Target: a lattice parameter a of 3.536 Å for Co (fcc), within 0.020 Å. Calculations with OFR2 in VASP search over share of Co replaced by Pt. Only the settings 0, 12.5, 50, 87.5 and 100 % are available for runs.

At 100 %, the result is 3.925 Å. The first run used the extreme setting and gave a value that is too high, so only settings on one side remain. The next is 87.5 %, which gives 3.892 Å. Right direction, too short a step. The next run, at 50 %, gives 3.735 Å.

A linear estimate from the last two runs puts the target near 2 %. The closest setting, 0 %, yields 3.463 Å. The last two runs, joined by a straight line, point to about 13 %. 12.5 % is the closest available and gives 3.542 Å. That meets the target of 3.536 Å within tolerance. The search stops here, after five runs.